# Crystals of three elements screened for a given effective hole mass

Sought is a crystal among 13 crystals of three elements whose effective hole mass is 0.809 mₑ (within 0.070 mₑ). Candidates are calculated one after the other with rSCAN, using GPAW. The minimum direct gap of each candidate, known from earlier calculations, is listed in the table below.

```
candidate              minimum direct gap (eV)
Ga3AsP2 (P3m1)                             1.7
TiPtGe (half-Heusler)                      1.9
YAlN2 (P3m1)                               3.0
MgZn2S3 (P3m1)                             2.9
Ga2AsP (R3m)                               1.4
KNbS3 (R3m)                                1.5
Ag2GeS3 (Cmc2_1)                           1.1
Li7AgO4 (P-43m)                            3.0
TaCu3S4 (P-43m)                            2.5
B2SbP (P-4m2)                              0.8
Li3SbS4 (I-43m)                            2.3
GaB5As6 (Pmm2)                             0.7
ScAlN2 (P-6m2)                             2.4
```

For crystals of three elements, earlier results indicate that the effective hole mass is mostly larger when the minimum direct gap is larger. This trend was applied when selecting candidates. The first candidate is YAlN2, for which 1.908 mₑ is obtained. With the result above the target, Ga2AsP is calculated next, as its minimum direct gap of 1.4 eV is smaller. This yields 0.168 mₑ. Following a straight line through the last two results, a minimum direct gap of about 2.0 eV should fit. TiPtGe, with 1.9 eV, is the nearest remaining and gives 0.623 mₑ. The linear estimate from the last two results is a minimum direct gap of about 2.1 eV. The remaining candidate nearest to that is Li3SbS4, at 2.3 eV, and it gave 0.764 mₑ. Since the result lies within the tolerance of the target, the search among the crystals is ended here, after four runs.